The aim is to find, among 14 crystals of space group P31m, a crystal whose elastic constant C13 comes to 93.9 GPa within 2.0 GPa. The elastic constant C13 of one candidate at a time is calculated with MACE-MPA-0 in MACE. The table below shows the mean nearest-neighbour distance of every candidate, as known from earlier calculations.

```
candidate      mean nearest-neighbour distance (Å)
Na2SeO                                       2.118
Al2Ga3InAs3N3                                2.111
GeSn6C5                                      2.244
Al3Ga2InN6                                   1.935
Al5GaN6                                      1.908
YSc3Ga3In2As9                                2.719
Al3Ga2InP6                                   2.399
In6Sb5N                                      2.576
MgZn5O6                                      1.997
NiBi2                                        2.675
Al3Ga2InAs6                                  2.498
Al2Ga3InP3N3                                 2.079
YSc3Ga3In2P9                                 2.610
CaZn5O6                                      2.016
```

Since earlier results for crystals of space group P31m show that those with a larger mean nearest-neighbour distance mostly have a lower elastic constant C13, the mean nearest-neighbour distance served as a guide in choosing the next candidate.

The search begins with GeSn6C5, and the calculation gives 70.1 GPa. Being below the target, this calls for a smaller mean nearest-neighbour distance. The next candidate is therefore MgZn5O6, whose mean nearest-neighbour distance of 1.997 Å leads to 92.9 GPa. This crystal is therefore the one the search was looking for, found after two runs.